Searching among films that contain vanadium for a chosen surface energy

To find a crystal among 11 films that contain vanadium whose surface energy is 2.47 J/m², within 0.10 J/m², we run r2SCAN calculations in the unnamed code for one candidate at a time.

Earlier calculations provide the mean nearest-neighbour distance of each candidate, and we list these values here.

<table>
<tr><th>candidate</th><th>crystal structure</th><th>film</th><th>mean nearest-neighbour distance (Å)</th></tr>
<tr><td>Mg2V2O7(110)</td><td>C2/m</td><td>15.1 Å</td><td>1.766</td></tr>
<tr><td>V2AlC(10-10)</td><td>P6_3/mmc</td><td>12.5 Å</td><td>2.162</td></tr>
<tr><td>NbVO4(110)</td><td>I4_1md</td><td>7.0 Å</td><td>1.898</td></tr>
<tr><td>VW3(010)</td><td>Cmmm</td><td>4.4 Å</td><td>2.574</td></tr>
<tr><td>V2Mn2O7(010)</td><td>C2/m</td><td>12.8 Å</td><td>1.776</td></tr>
<tr><td>VCrAs2(010)</td><td>Pmc2_1</td><td>6.2 Å</td><td>2.353</td></tr>
<tr><td>Ca2VN3(001)</td><td>C2/c</td><td>11.5 Å</td><td>1.973</td></tr>
<tr><td>V8Au(100)</td><td>I4/mmm</td><td>4.4 Å</td><td>2.441</td></tr>
<tr><td>VSn2(010)</td><td>Fddd</td><td>7.1 Å</td><td>2.674</td></tr>
<tr><td>NbVO5(010)</td><td>Cm</td><td>3.7 Å</td><td>1.736</td></tr>
<tr><td>V4Pd5(001)</td><td>I4/mmm</td><td>3.7 Å</td><td>2.442</td></tr>
</table>

The choice is guided by a trend seen in earlier results for films that contain vanadium: a larger mean nearest-neighbour distance mostly comes with a higher surface energy.

The search opens with Ca2VN3(001), whose surface energy is 1.20 J/m². The result is too low. Following the rule of thumb, we pick V8Au(100), which has a larger mean nearest-neighbour distance of 2.441 Å, and obtain 3.04 J/m². The last two results, taken along a straight line, point to a mean nearest-neighbour distance of about 2.296 Å. Among those left, VCrAs2(010) with 2.353 Å is nearest, and it gives 2.27 J/m². A search of this kind can end without a result, and this one did. The rule that steered the search, together with the values already obtained, places the wanted mean nearest-neighbour distance between 2.353 Å and 2.441 Å. None of the remaining candidates lies in that interval, and the closest result, 2.27 J/m², belonged to VCrAs2(010).